Target: a lattice parameter a of 3.577 Å ± 0.004 Å for Zr3HfO8 (R-3m), by adjusting the pressure. Calculations: PBEsol, VASP. Runs are only possible at the settings 0, 5, 10 and 20 GPa.

The search begins at 20 GPa, with a result of 3.496 Å. The current result is too low, and pressure usually shortens the lattice parameters. The search therefore moves to 10 GPa and obtains 3.532 Å. The last two runs, joined by a straight line, point to about -2.5 GPa. The closest setting we can use is 0 GPa, giving 3.575 Å. The result lies within the tolerance, and the search ends after three runs.